Calculations with PBE in SIESTA, one candidate at a time, should find which of 10 crystals that contain fluorine has a mean nearest-neighbour distance of 2.89 Å within 0.04 Å.

The table below lists the mean atomic mass of each candidate, which is already known:

```json
[
  {"candidate": "CsF", "structure": "rock salt", "mean atomic mass (u)": 76.0},
  {"candidate": "NaAsF6", "structure": "Fm-3m", "mean atomic mass (u)": 26.5},
  {"candidate": "K2YTe2F", "structure": "Cmmm", "mean atomic mass (u)": 73.5},
  {"candidate": "LiSbF6", "structure": "R-3", "mean atomic mass (u)": 30.3},
  {"candidate": "Sc4N3F3", "structure": "C2", "mean atomic mass (u)": 27.9},
  {"candidate": "Na4Br3F", "structure": "Pm-3m", "mean atomic mass (u)": 43.8},
  {"candidate": "Sn2NClF4", "structure": "Pmmm", "mean atomic mass (u)": 45.4},
  {"candidate": "KMgF3", "structure": "cubic perovskite", "mean atomic mass (u)": 24.1},
  {"candidate": "CrF2", "structure": "P2_1/c", "mean atomic mass (u)": 30.0},
  {"candidate": "Al4N3F3", "structure": "C2", "mean atomic mass (u)": 20.7}
]
```

To choose among the candidates, the search uses what earlier results show for crystals that contain fluorine, namely that a higher mean atomic mass mostly comes with a larger mean nearest-neighbour distance.

We begin with Al4N3F3 and obtain 1.89 Å. The result lies below the target. We therefore turn to K2YTe2F, whose mean atomic mass of 73.5 u is higher, and obtain 2.85 Å. The crystal thus fulfils the condition, and the search ends after two runs.